At which biaxial strain in the (0001) plane does the phonon-limited electron mobility at 300 K normal to the strained plane of MoN2 (P-6m2) come to 530.4 cm²/(V s), within 2.0 cm²/(V s)? I used r2SCAN calculations in VASP 6.6.1 to find out. Mobilities combine HSE06 bands (VASP) with GGA electron–phonon couplings (Quantum ESPRESSO). The answer has to come from runs at 0, +0.75, +1.5 and +2.25 %, as I cannot run at any other setting.

At 0 %, the first run gives 566.8 cm²/(V s). At the extreme setting used first, the result was too high. I therefore turned to the remaining side and ran +0.75 %, which gives 555.0 cm²/(V s).

A straight line through the two latest runs points to about +2.31 %. The nearest available setting is +2.25 %, where I obtained 531.8 cm²/(V s). I accepted this value, since it lies within the tolerance, and made no further runs.